Searching crystals that contain selenium for a target effective hole mass

This page follows a search among 14 crystals that contain selenium for an effective hole mass of 0.613 mₑ, within 0.010 mₑ. Each candidate gets its own r2SCAN+D4 calculation in VASP. The table below lists the minimum direct gap of each candidate from earlier calculations.

| candidate | minimum direct gap (eV) |
|---|---|
| In4TeSeS2 (P3m1) | 0.66 |
| Al4TeSeS2 (P3m1) | 1.83 |
| In2SeS (P-6m2) | 1.01 |
| MgCd2Te2Se (Cm) | 1.57 |
| AlSe (C2/m) | 2.55 |
| InSbSe3 (R3m) | 0.79 |
| Bi2Se3 (R-3m) | 0.66 |
| Sb2TeSe2 (R-3m) | 0.61 |
| Ga2SeS (P6_3mc) | 1.79 |
| Li2Se (antifluorite) | 4.24 |
| Ga2SeS (R3m) | 1.77 |
| Ga4TeSeS2 (P3m1) | 0.87 |
| SbSeI (Pnma) | 1.71 |
| Al4Se3S (P3m1) | 2.73 |

For crystals that contain selenium, earlier results link a larger minimum direct gap to a larger effective hole mass in most cases, and we pick candidates accordingly.

We start with In4TeSeS2, which gives 0.321 mₑ.

Too low, so we pick AlSe, with a larger minimum direct gap of 2.55 eV, and get 0.479 mₑ.

From the last two points, a straight line gave about 4.15 eV for the minimum direct gap at the target. Li2Se, with 4.24 eV, was nearest among those left and gave 0.617 mₑ.

This crystal matches the target of 0.613 mₑ, and the search ends.